Below, the biaxial strain in the (0001) plane is varied for WSeS (P-3m1) until its density lies within 0.04 g/cm³ of 8.60 g/cm³. The calculations were done in UPET 0.3.1 with PET-OMat-S+D3(BJ). Calculations are available only at the following settings: -1.5, 0, +1.5 and +3 %.

The search begins with a run at 0 %. The result is 8.68 g/cm³.

The value so far is too high. Since stretching a crystal usually lowers its density, the next run moves to +3 %, which gives 8.31 g/cm³.

The target lies between the results at 0 % and +3 %, so the next run is at +1.5 %, between the two. It gives 8.49 g/cm³.

No setting reaches the target. The neighbouring settings 0 % and +1.5 % give results on either side of 8.60 g/cm³, but neither is within the tolerance. The closer one is 0 %, with 8.68 g/cm³. A straight line between the two results reaches 8.60 g/cm³ at about +0.6 %.